Problem: which of 9 crystals of space group R3m that contain phosphorus has an effective hole mass of 0.248 mₑ within 0.007 mₑ? The effective hole mass is calculated one candidate at a time with LDA in SIESTA 5.4.2. All calculations use structures previously relaxed with PBE. For each candidate, the band gap is available from earlier calculations. The values are these:

| candidate | band gap (eV) |
|---|---|
| Ga5As2P3 | 0.661 |
| AlGaAsP | 1.023 |
| Al5As2P3 | 1.216 |
| Li2Zn2AsP | 0.869 |
| AlGa3InP5 | 1.046 |
| Al2In3P5 | 1.149 |
| Al2AsP | 1.263 |
| AlGaSbP | 0.304 |
| AlInAsP | 1.007 |

The choice is guided by earlier results for crystals of space group R3m that contain phosphorus, in which a larger band gap was mostly accompanied by a larger effective hole mass. The first candidate is AlGaAsP, with an effective hole mass of 0.201 mₑ. The value is below the target, which calls for a larger band gap. Al5As2P3, at 1.216 eV, gives 0.332 mₑ. A straight line through the last two results puts the target at a band gap of about 1.092 eV. Of the crystals left, AlGa3InP5 comes nearest, with 1.046 eV, and gives 0.244 mₑ. The tolerance is met, and this crystal is the one looked for. The search took three runs.